**Finding the strain along [0001] under uniaxial stress that gives ZrHfPb2O6 (R3m) a target effective hole mass**

The task was to determine at which strain along [0001] under uniaxial stress ZrHfPb2O6 (R3m) has an effective hole mass of 0.85 mₑ to within 0.01 mₑ. I answered it with r2SCAN runs in GPAW 26.7.0. My runs are restricted to a fixed set of settings, namely -0.8, 0, +0.8 and +1.6 %.

The first run, at 0 %, gave 0.87 mₑ. With the value too high and only one run done, I chose +1.6 % as a probe. It gave 0.93 mₑ. The linear estimate from the two latest runs is -0.53 %. Taking the nearest setting, -0.8 %, I obtained 0.85 mₑ. The result lies within the tolerance of the target, so no further runs are needed.